Among 9 crystals of space group P-3m1, we look for one with a minimum direct gap of 0.852 eV, within 0.020 eV. Each candidate is calculated in turn with PBEsol in GPAW. All structures were taken after a relaxation with rev-vdW-DF2. The table below gives the known mean atomic mass of every candidate.

| candidate | mean atomic mass (u) |
|---|---|
| Y2Ge2O5 | 44.8 |
| Pb2Bi2Se5 | 136.4 |
| GeBi2Sb2Te7 | 135.6 |
| Lu2Ge2Te5 | 125.9 |
| WMoSe4 | 99.3 |
| Ge2Sb2Te5 | 114.1 |
| GeBi4Te7 | 150.1 |
| Y2Ge2Te5 | 106.8 |
| Lu2Ge2O5 | 63.9 |

The choice of candidate follows a pattern seen earlier for crystals of space group P-3m1. Where the mean atomic mass is higher, the minimum direct gap is mostly smaller.

First comes Lu2Ge2O5, whose minimum direct gap is 0.799 eV. The last value is too low. A lower mean atomic mass points to Y2Ge2O5, at 44.8 u, which gives 0.834 eV. This crystal is therefore the one sought, and the search ends after two runs.